Search among crystals of space group P4/mmm that contain iridium for a target Fermi velocity

Which of 11 crystals of space group P4/mmm that contain iridium has a Fermi velocity of 3.6 ×10⁵ m/s, within 0.1 ×10⁵ m/s? The search answers this by calculating one candidate at a time with LDA in GPAW. The mean atomic mass is known for all candidates. The table lists it.

| candidate | mean atomic mass (u) |
|---|---|
| Ga2IrRu | 108.2 |
| NbIr | 142.6 |
| MnIr | 123.6 |
| IrRu | 146.6 |
| VIr | 121.6 |
| NbRhIr2 | 145.1 |
| Al2CoIr | 76.3 |
| HfIr | 185.4 |
| CuIr | 127.9 |
| NbAlIr2 | 126.1 |
| Al2RhIr | 87.3 |

For crystals of space group P4/mmm that contain iridium, earlier results link mean atomic mass and Fermi velocity. A higher value of one mostly comes with a higher value of the other. The choice of candidates follows this. The search starts with NbRhIr2. The result is 6.2 ×10⁵ m/s. Too high a value calls for a lower mean atomic mass. The next candidate is Al2RhIr, at 87.3 u. The result is 4.6 ×10⁵ m/s. The value is above the target. The next candidate should have a lower mean atomic mass. Al2CoIr has 76.3 u, and it gives 3.5 ×10⁵ m/s. Al2CoIr gives 3.5 ×10⁵ m/s, close enough to 3.6 ×10⁵ m/s. No further candidate is needed.